Calculations with WC in ABINIT 10.8.3 are used to find at which share of B replaced by Al the lattice parameter a of BP (zinc blende) comes to 4.50 Å, within 0.05 Å. Only the settings 0, 25, 75 and 100 % can be used.

We start at 25 %. The result is 4.79 Å. Too high. A second run at 100 % is needed to see the trend. It gives 5.47 Å.

Wrong direction. The next setting is 0 %, on the other side, which gives 4.52 Å. The target is met within the tolerance, and the search is complete.